## Locating a crystal with a chosen mean nearest-neighbour distance among crystals of space group R-3m

The question is which of 10 crystals of space group R-3m has a mean nearest-neighbour distance of 2.13 Å, within 0.03 Å. We calculate the mean nearest-neighbour distance for one candidate at a time, with PET-OMAD-S in UPET 0.3.1.

Each candidate is listed below with its mean atomic mass, which is known in advance.

```
candidate   mean atomic mass (u)
LaOF                       57.97
Zn4C3                      42.51
Hf2AsC                    110.98
ZrTaGe2                   104.36
Cd2TeSe                   107.85
CuBiTe2                   131.93
Mg8TeSe4S3                 45.88
TiNbN2                     42.20
BaHfH6                     40.23
Li3In2                     50.09
```

Among crystals of space group R-3m, a higher mean atomic mass mostly goes with a larger mean nearest-neighbour distance, as earlier results show. We use this to choose which candidate to calculate. Run 1: CuBiTe2, which gives 2.87 Å. The result is above the target. We therefore choose a candidate with a lower mean atomic mass, namely LaOF (57.97 u), and obtain 2.46 Å. Too high. The next candidate should have a lower mean atomic mass, so we take BaHfH6, whose mean atomic mass is 40.23 u. Result: 1.98 Å. The last two results, on a straight line, point to a mean atomic mass of roughly 45.77 u. Among those left, Mg8TeSe4S3 is closest (45.88 u). Result: 2.68 Å. A straight line through the two latest points gives a mean atomic mass of about 41.44 u. The nearest candidate left is TiNbN2 (42.20 u), which gives 2.13 Å. Hence this crystal is the one we set out to find, and the search ends.